We search among 10 crystals that contain magnesium for one whose band gap equals 5.253 eV to within 0.200 eV. Each candidate is calculated in turn, using LAK in VASP. It should be kept in mind that the geometries come from a prior relaxation with r2SCAN. We already have the mean atomic mass for all candidates, and it is listed below.

```
candidate       structure  mean atomic mass (u)
Sr2MgReO6            I4/m                  48.2
Mg2Ge        antifluorite                  40.4
MgZnAg6            P4/mmm                  92.1
Mg2Cd2Te3Se            Cm                  91.9
MgSc2HfO6            Imm2                  38.9
Na4Mg2SeS3             P1                  31.6
MgSc2PbO6            Imm2                  41.7
ScAlMgO4              R3m                  22.9
MgZnS2              I-42d                  38.5
MgSiAs2             I-42d                  50.6
```

The choice of candidates is guided by what earlier results show for crystals that contain magnesium, namely that those with a higher mean atomic mass mostly have a smaller band gap.

For the first candidate, Sr2MgReO6, the band gap is found to be 0.000 eV. Because the last value is too low, the next candidate should have a lower mean atomic mass. Na4Mg2SeS3, at 31.6 u, is chosen and yields 3.293 eV. Since the value lies below the target, we turn to a crystal with a lower mean atomic mass, namely ScAlMgO4 with 22.9 u, and obtain 5.215 eV. This crystal is therefore the one the search was looking for.